The question is which of 11 crystals of space group P3m1 has a density of 5.2 g/cm³, within 0.3 g/cm³. It is answered by calculating the density of the candidates one by one, with PBEsol in the unnamed plane-wave code.

The table below gives the known mean atomic mass of all candidates.

```
candidate    mean atomic mass (u)
ZrSi5C6                        25
SnPb7                         196
Zn2CdSe3                       80
NbAlN2                         37
ZrV2CN2                        39
Al3AsN2                        31
Zn4SeS3                        55
La2HSeSF                       68
Co2Ni2PdPt                     89
Si3Sn                          51
In3Cu2Au2Sn                   123
```

The choice of candidates can be guided by earlier results for crystals of space group P3m1. In those, the density was mostly higher when the mean atomic mass was higher.

First, ZrSi5C6 is calculated, and a value of 3.7 g/cm³ is found. A higher mean atomic mass should bring the value up, so Si3Sn is chosen, with 51 u. Its result is 3.6 g/cm³. The result for Si3Sn has moved away from the target, against the rule of thumb. So mean atomic mass is not all that counts, and the search is continued. A higher mean atomic mass should bring the value up, so Zn2CdSe3 is chosen, with 80 u. Its result is 5.5 g/cm³. The crystal that was sought has thus been found.